This section seeks the number of layers for which PbSe (Cmcm) attains a minimum direct gap of 0.890 eV, allowing a deviation of 0.020 eV. The minimum direct gap is calculated with LDA using FLEUR. The crystal structures used in these calculations had previously been relaxed with rev-vdW-DF2. Runs were possible at 1, 2, 3 and 4 layers only, and the discussion below is confined to these settings.

As a starting point, the calculation at 1 layer gives 1.160 eV. The value obtained at the extreme setting used first is too high. This leaves only the settings on one side to be examined, beginning with 2 layers, for which the calculation gives 0.992 eV. Since the direction was correct but the step too small, the search proceeds further, to 4 layers, where the value is 0.829 eV. The results at 2 layers and 4 layers lie on either side of the target. Accordingly, 3 layers is calculated next, giving 0.884 eV. The deviation from the target is within the tolerance. The search is accordingly complete after four runs.